# Which of the crystals of space group I4/mmm has the wanted maximum zone-centre phonon frequency without LO shift?

Among 13 crystals of space group I4/mmm, one with a maximum zone-centre phonon frequency without LO shift of 376.0 cm⁻¹, within 10.0 cm⁻¹, is wanted. The calculations are done with PBEsol in VASP, candidate by candidate.

The table below collects the mean nearest-neighbour distance of the candidates, taken from earlier calculations.

| candidate | mean nearest-neighbour distance (Å) |
|---|---|
| Mg6HgO7 | 2.08 |
| Na2HgS2 | 2.54 |
| Zr2TiN3 | 2.17 |
| La2ZnO4 | 2.13 |
| LaRu2P2 | 2.49 |
| Li2Ag3 | 2.68 |
| YbPd2Pb2 | 2.84 |
| HfF2 | 2.28 |
| Ta2AlRu | 2.73 |
| LaAl4 | 2.73 |
| NiRu2Si6 | 2.38 |
| Ti2VC3 | 2.09 |
| LuPd2Si2 | 2.50 |

Among crystals of space group I4/mmm, earlier results suggest that the maximum zone-centre phonon frequency without LO shift is mostly lower when the mean nearest-neighbour distance is larger. The search makes use of this trend.

A first calculation for LuPd2Si2 gives 486.4 cm⁻¹. That is too high. Moving to a larger mean nearest-neighbour distance, we take Li2Ag3, whose mean nearest-neighbour distance is 2.68 Å. Its result is 356.2 cm⁻¹. The value lies below the target. We therefore choose a crystal with a smaller mean nearest-neighbour distance, namely Na2HgS2 (2.54 Å), which gives 371.4 cm⁻¹. The search ends here, as this crystal matches what we were looking for.